**Strain normal to the plane of Zr2TeS3 (P3m1) as a function of biaxial strain in the (0001) plane**

Calculations with PBE+D3(BJ) in the unnamed plane-wave code locate the biaxial strain in the (0001) plane that brings the strain normal to the plane of Zr2TeS3 (P3m1) to -2.010 %, within 0.400 %. Results are available solely for -3, -1.5, +1.5 and +3 %.

A first calculation at -1.5 % yields 0.741 %.

With the current value too high, the search moves to +3 %, because a crystal that is stretched in a plane usually gets thinner across it. This setting gives -3.253 %.

A straight line through the last two runs reaches the target at about +1.6 %, and the nearest available setting, +1.5 %, gives -1.203 %.

Between the neighbouring settings +1.5 % and +3 %, the result passes -2.010 %, but neither setting comes within the tolerance. +1.5 % comes closest, with -1.203 %. A linear estimate puts the target at about +2.1 %.